Picking out one of the films that contain bismuth by its minimum direct gap

Goal: find a crystal among 15 films that contain bismuth with a minimum direct gap of 1.537 eV ± 0.100 eV. Each candidate gets its own r2SCAN run in VASP.

Here is the mean nearest-neighbour distance for each candidate, taken from earlier calculations.

```
candidate          crystal structure    film  mean nearest-neighbour distance (Å)
Mg3Bi2(11-20)                  P-3m1   4.7 Å                               2.8940
Al3GaBiAs3(11-20)                R3m   8.3 Å                               2.4748
CuBiSeO(100)                  P4/nmm   9.7 Å                               2.2971
BiPO4(001)                      Cmcm   3.6 Å                               1.6476
Al2GaBi3(010)                   Imm2  13.5 Å                               2.7471
BiVO4(001)                    I4_1/a   5.8 Å                               1.8157
Bi2TeO2(101)                  I4/mmm   3.8 Å                               2.3088
La2BiN(100)                   P4/nmm   4.8 Å                               2.4820
KMgBi(100)                    P4/nmm   7.3 Å                               3.1259
BiSI(010)                       Pnma   6.2 Å                               2.7036
CsNa2Bi(110)                 Heusler  11.5 Å                               3.3395
KBiS2(11-20)                    R-3m   6.2 Å                               2.8614
Al3BiSbAs(11-20)                P3m1   8.6 Å                               2.5666
NbVBi2O8(100)                  I-4m2   3.7 Å                               1.8551
Ge2BiSbTe5(010)                   Cm   9.1 Å                               2.7844
```

Guide for the choice: in earlier results for films that contain bismuth, those with a larger mean nearest-neighbour distance mostly have a smaller minimum direct gap.

1. BiVO4(001) goes first and comes out at 3.061 eV.
2. Too high. Going to a larger mean nearest-neighbour distance, I picked Al3GaBiAs3(11-20) (2.4748 Å), which gives 1.393 eV.
3. That's too low, so next is a crystal with a smaller mean nearest-neighbour distance: Bi2TeO2(101), at 2.3088 Å. It gives 1.588 eV.

This result fits, so this crystal is the answer and the search ends.